Here the question is which of 12 crystals of space group R3m reaches a minimum direct gap of 1.25 eV, give or take 0.20 eV. The minimum direct gap is computed for one candidate at a time, with PBEsol in VASP. All calculations start from structures previously relaxed with LDA.

We already have the mean atomic mass for each crystal, as follows.

```
candidate    mean atomic mass (u)
SiGe3                          61
Al2InBP4                       38
HfSi3O8                        33
SiC                            20
TiSi3O8                        22
Al2AsP                         40
Al2SbAs                        63
Si3SnO8                        28
ScInCdO4                       48
Cs2In2Br3F3                    79
InGaZnO4                       45
Zn3Cd2Se2S3                    68
```

Earlier results for crystals of space group R3m show that those with a higher mean atomic mass mostly have a smaller minimum direct gap, and we use this to guide the choice. First, SiGe3 is calculated, with a result of 0.42 eV. This is too low, so we move to a crystal with a lower mean atomic mass: ScInCdO4, with 48 u. It gives 1.35 eV. This matches the target of 1.25 eV within the tolerance, so this crystal is the one we were looking for, found after two runs.